Crystals of space group R-3m with a target effective hole mass: a computational search

Among 8 crystals of space group R-3m, we seek one with an effective hole mass of 0.92 mₑ within 0.02 mₑ. The effective hole mass is calculated for one candidate at a time with PBE+D3(BJ) in VASP. The following table gives the band gap of the candidates, taken from previous calculations.

```
candidate   band gap (eV)
CdPtH6               2.86
HgPbI4               1.17
MnBi2Te4             0.30
CdPtBr6              1.01
MgAl2Se2S2           2.32
ZrIN                 0.70
MgCl2                5.59
CaCl2                5.17
```

Earlier results for crystals of space group R-3m show that those with a larger band gap mostly also have a larger effective hole mass. This tendency guides the choice of candidates.

The initial candidate, CaCl2, returns an effective hole mass of 1.16 mₑ.

With the result too high, CdPtH6 is selected for its smaller band gap (2.86 eV). Its calculated value is 1.14 mₑ.

This result is too high, so a crystal with a smaller band gap is chosen next: MgAl2Se2S2, with a band gap of 2.32 eV. It gives 0.97 mₑ.

The value lies above the target. The next candidate, HgPbI4, has a smaller band gap of 1.17 eV and gives 0.78 mₑ.

The search thus closes without a result. Within the framework of the guiding rule, the results indicate that the wanted crystal should have a band gap from 1.17 eV to 2.32 eV, a range that contains none of the untried candidates. The closest result, obtained for MgAl2Se2S2, was 0.97 mₑ.